This brief seeks the biaxial strain in the (001) plane that brings the volume per atom of SnPbSeS (Pmm2) to 27.445 Å³ within 0.030 Å³, using PBE in GPAW. Calculations are restricted to -2.25, -1.5, -0.75 and 0 %, with no values in between.

The search starts at −1.5 %, which gives 27.654 Å³. Because stretching a crystal usually gives it more volume, a value that is too high points towards −2.25 %. That setting yields 27.442 Å³.

This is within the tolerance, so the search ends. For exactly 27.445 Å³, interpolation between the runs gives a setting of about −2.239 %.